Target: a density of states near the Fermi level of 0.460 states/eV per atom for GaCo (CsCl type), within 0.008 states/eV per atom. Setting: share of Ga replaced by Al. Method: PBE in FLEUR. The available settings are limited to 0, 25, 50, 75 and 100 %.

At 100 %, the first result is 0.445 states/eV per atom.

Run one used an extreme setting, and its value was too low. That leaves settings on one side only, and 50 % comes next, giving 0.521 states/eV per atom.

The target lies between the results at 50 % and 100 %, so the next run is at 75 %, between the two. It gives 0.483 states/eV per atom.

None of the available settings works. Results for 75 % and 100 % lie on either side of 0.460 states/eV per atom, and there is no setting in between. Of the two, 100 % is closer at 0.445 states/eV per atom, and a straight-line estimate reaches 0.460 states/eV per atom at about 90 %.